Crystals of space group I-4m2 screened for a target elastic constant C13

The task is to find, among 9 crystals of space group I-4m2, one whose elastic constant C13 equals 130 GPa within 3 GPa. Calculations with PET-OMAD-S in UPET 0.3.1 are done one candidate at a time.

For each candidate, the volume per atom has already been calculated. We collect these values here.

| candidate | volume per atom (Å³) |
|---|---|
| YAl2In2N5 | 13.72 |
| Si2GeSnC2 | 15.25 |
| WMoC | 12.25 |
| Zn2CdSe3 | 24.18 |
| Al2InSbAs2 | 26.63 |
| ScAl2In2N5 | 13.08 |
| Al2In3P5 | 23.30 |
| AlGa2In2N5 | 12.72 |
| ZrGeO4 | 12.41 |

The choice is guided by a trend. For crystals of space group I-4m2, those with a larger volume per atom mostly show a lower elastic constant C13.

1. First, Si2GeSnC2 is calculated. Its elastic constant C13 is 94 GPa.
2. The result lies below the target. We therefore turn to a crystal with a smaller volume per atom: WMoC, at 12.25 Å³. Its value is 186 GPa.
3. A straight line through the two latest results suggests a volume per atom of about 14.08 Å³. Since YAl2In2N5 lies nearest, at 13.72 Å³, it is calculated next. The value is 115 GPa.
4. On a linear estimate, the target corresponds to a volume per atom of about 13.41 Å³. The nearest remaining candidate is ScAl2In2N5, with a volume per atom of 13.08 Å³. It yields 131 GPa.

This crystal meets the requirement, and the search ends.